This section searches 15 crystals that contain molybdenum for a formation energy of -0.6121 eV/atom, within 0.0200 eV/atom. Each candidate is calculated in turn with MACE-MPA-0+D3(BJ) in MACE.

The volume per atom of each candidate is known from earlier calculations. The table lists these values.

```
candidate,structure,volume per atom (Å³)
W3MoSe8,Pmm2,20.67
NaMo3Se3,P6_3/m,20.02
WMoSe4,C2/m,20.61
W3MoTe4Se4,Cm,22.59
Mo3Te2Se3S,Cm,21.52
WMoSe4,P-6m2,20.48
W3MoTe8,Pmm2,24.71
W2MoSeS5,Cm,18.10
W3MoS8,Pmm2,17.95
Mo3Se2S4,Cm,18.55
Mo4Te6SeS,Pm,23.20
W3MoTe3Se5,Pm,22.06
Mo2SeS3,Pmm2,18.30
WMoSe2S2,Pm,18.91
Mo4Se7S,R3m,19.81
```

The choice of candidates is guided by earlier results. For crystals that contain molybdenum, those with a larger volume per atom mostly have a higher formation energy.

A first calculation for W3MoTe4Se4 yields a formation energy of -0.3620 eV/atom.

This result is too high. A crystal with a smaller volume per atom is therefore next. This is WMoSe4 (P-6m2), with a volume per atom of 20.48 Å³. It gives -0.6479 eV/atom.

A linear estimate from the last two results gives a volume per atom of about 20.74 Å³. The closest remaining candidate is W3MoSe8, with 20.67 Å³. Its result is -0.6259 eV/atom.

This value is close enough to the target. No further crystal is checked.